Selecting a crystal with a prescribed effective hole mass from crystals of two elements

Which of 15 crystals of two elements has an effective hole mass of 0.71 mₑ, within 0.08 mₑ? The effective hole mass is calculated with PBE in Quantum ESPRESSO 7.5 for one candidate at a time. The geometries had been optimized with PBEsol prior to the calculations reported here. Earlier calculations give the minimum direct gap of each candidate, listed in the following table.

| candidate | structure | minimum direct gap (eV) |
|---|---|---|
| HfO2 | P4_2/mnm | 4.06 |
| AlN | wurtzite | 4.17 |
| BP | zinc blende | 3.43 |
| Si2Ge | P-3m1 | 1.22 |
| CdS | wurtzite | 1.19 |
| B2Te5 | I4/m | 0.92 |
| SiC | wurtzite | 3.98 |
| RbCl | CsCl type | 5.23 |
| Si9Ge | I-4m2 | 0.52 |
| GaP | zinc blende | 1.89 |
| CdS | P6_3mc | 1.16 |
| AlAs | zinc blende | 1.95 |
| Si3Ge5 | R3m | 0.67 |
| Ta2O5 | C2/c | 3.40 |
| CdTe | P6_3mc | 0.75 |

For crystals of two elements, earlier results indicate that the minimum direct gap and the effective hole mass mostly rise together: a larger minimum direct gap tends to accompany a larger effective hole mass. The choice of candidates follows this. For RbCl, the first candidate, the calculation gives 1.45 mₑ. Too high a value calls for a smaller minimum direct gap, so HfO2 (4.06 eV) follows. It gives 2.05 mₑ. The value for HfO2 departs from the expected trend and moves away from the target. This shows that the minimum direct gap is not the sole influence. The search continues. To bring the value down, the next candidate is AlAs, with a smaller minimum direct gap of 1.95 eV. Its result is 0.24 mₑ. The result lies below the target. The search therefore moves to BP, whose minimum direct gap is larger at 3.43 eV, and obtains 0.28 mₑ. This result is too low, so the next candidate has a larger minimum direct gap: SiC, with 3.98 eV. It gives 0.73 mₑ. This crystal matches the target 0.71 mₑ, so the search stops here after five runs.